**Matching a wanted volume per atom in PbSe (rock salt) by changing the share of Pb replaced by Mg**

The question is at which share of Pb replaced by Mg the volume per atom of PbSe (rock salt) reaches 24.794 Å³, within 0.500 Å³. I answer it with r2SCAN calculations in VASP. The available runs cover 0, 25, 50, 75 and 100 %, with nothing in between.

At 0 %, the first run comes out at 29.489 Å³. The first run was made at an extreme of the available settings, and the value obtained was too high. Only the settings on one side therefore remain, and 50 % is taken next. It gives 25.649 Å³. The value moves toward the target without reaching it, so I go on to 75 % and get 23.261 Å³. Although 24.794 Å³ falls between the results for the neighbouring settings 50 % and 75 %, neither of them comes within the tolerance, so the search ends without a match. Of the two, 50 % comes closest with 25.649 Å³, and interpolating linearly between them puts the target near 59 %.